The volume per atom of CaTiO3 (Pnma) as a function of biaxial strain in the (001) plane

The question considered here is the biaxial strain in the (001) plane at which CaTiO3 (Pnma) attains a volume per atom of 11.50 Å³, with a tolerance of 0.03 Å³. Calculations with SevenNet-l3i5, carried out in SevenNet, are used to answer it. Calculations are available only at -1, 0, +1 and +2 %.

A first calculation at 0 % yields 11.45 Å³. Stretching a crystal usually gives it more volume, as is known. As the value so far is too low, the search continues with +2 %, which produces 11.72 Å³.

The target is now bracketed by the runs at 0 % and +2 %. A run at +1 %, between these two settings, gives 11.59 Å³. The results for 0 % and +1 %, two neighbouring settings, enclose the target of 11.50 Å³, and no setting between them is available. Neither result is within the tolerance. The closer one is 0 %, with 11.45 Å³, and a straight-line estimate reaches the target at about +0.4 %.